**Identifying, among crystals that contain phosphorus, a crystal with a given band gap**

To find which of 14 crystals that contain phosphorus reaches a band gap of 1.85 eV to within 0.05 eV, candidates were calculated in turn using G0W0@PBE as implemented in VASP. The underlying structures are those obtained from an earlier relaxation with LDA.

The mean atomic mass of each candidate is already known and is listed in the following table.

| candidate | mean atomic mass (u) |
|---|---|
| Ga4AsP3 (Pmm2) | 55.8 |
| GaAlP2 (Pmc2_1) | 39.7 |
| AlBP2 (P-4m2) | 24.9 |
| AlIn3P4 (P-43m) | 61.9 |
| In4AsP3 (Pmm2) | 78.4 |
| GaIn2P3 (Cm) | 65.4 |
| GaInP2 (P3m1) | 61.6 |
| GaIn2AsP2 (P3m1) | 72.7 |
| In3AsP2 (Imm2) | 80.2 |
| GaIn3SbP3 (R3m) | 78.6 |
| In2AsP (P-4m2) | 83.9 |
| Al2GaInP4 (Pm) | 45.3 |
| Ga3AsP2 (P3m1) | 57.7 |
| GaIn2P3 (Imm2) | 65.4 |

Earlier results for crystals that contain phosphorus show that those with a higher mean atomic mass mostly have a smaller band gap, and this trend guided the choice.

For GaIn2P3 (Cm), the first crystal calculated, the band gap is 1.53 eV. As the value is below the target, Ga3AsP2 is chosen next for its lower mean atomic mass of 57.7 u, and it gives 1.85 eV. This crystal is therefore the one that was sought, and the search ended there.